Calculations with r2SCAN, run in the unnamed plane-wave code, are used to find the share of Ti replaced by Zr that brings the lattice parameter a of TiSe2 (single layer) to 3.55 Å, allowing 0.01 Å either way. The choice is limited, as the calculations can be carried out only at 0, 33.3, 66.7 and 100 %.

Starting at 66.7 %, we obtain 3.74 Å.

The result lies above the target. To learn which way to move, we need a second point, so the next run is at 0 %. It comes out at 3.55 Å. That is within the tolerance, so the search stops here.